The question is which biaxial strain in the (0001) plane brings the density of HfWN2 (P-6) to 13.571 g/cm³ within 0.020 g/cm³. I calculate this with PBE in VASP. My calculations cover 0, +0.8, +1.6 and +2.4 % and nothing else.

Starting at +2.4 %, I get 13.398 g/cm³.

So far the result is too low, and stretching a crystal usually lowers its density. I therefore tried +0.8 % next and got 13.726 g/cm³.

A straight line through the last two runs reaches the target at about +1.56 %. The nearest available setting is +1.6 %, which gives 13.562 g/cm³.

It meets the target of 13.571 g/cm³ within the tolerance, so I made no further runs.